The question is which of 9 crystals that contain palladium has a bulk modulus of 66 GPa, within 4 GPa. The bulk modulus is calculated with PBEsol in VASP, one candidate at a time. Earlier calculations give the following formation energies for the candidates:

```
candidate           formation energy (eV/atom)
CoPd3 (Cu3Au type)                       0.061
CaPdTe (I4_1md)                         -1.027
K2PdF4 (P4/mmm)                         -2.173
K2PdCl4 (P4/mmm)                        -1.419
MgPd (CsCl type)                        -0.697
PdPtAs4 (C2)                            -0.312
GaAuPdSb (P3m1)                         -0.310
LiTiAlPd (F-43m)                        -0.593
Y3Zn2Pd (P4/mmm)                        -0.538
```

A rule of thumb from earlier work on crystals that contain palladium: where the formation energy is higher, the bulk modulus is mostly higher. This guides the choice here.

1. I started with K2PdF4, which gives 24 GPa.
2. We are below the target, so I chose K2PdCl4, which has a higher formation energy (-1.419 eV/atom). The calculation gives 14 GPa.
3. So K2PdCl4 didn't follow the trend. Its result is further off, and the formation energy is evidently not all that counts. We are below the target, so I chose MgPd, which has a higher formation energy (-0.697 eV/atom). The calculation gives 105 GPa.
4. The linear estimate through the last two runs is a formation energy near -1.006 eV/atom. The best match left is CaPdTe, with -1.027 eV/atom, giving 67 GPa.

So this crystal is the one, found after four runs.